### Setting number of layers so that GeBiTe3 (P-31m) has the wanted electron affinity

The aim is to find the number of layers at which GeBiTe3 (P-31m) has an electron affinity of 4.533 eV, to within 0.020 eV. The runs use rVV10 in VASP 6.6.1. The settings available for the runs are 1, 2, 3 and 4 layers, and no others.

The first run, at 4 layers, gives 4.901 eV. The value from the first run, made at the extreme setting, is too high. With only one direction left, we take 2 layers next. The result is 4.745 eV. This moved in the right direction, though not far enough. The next run is further on, at 1 layer, and gives 4.532 eV. That is within the tolerance, and the search ends after three runs.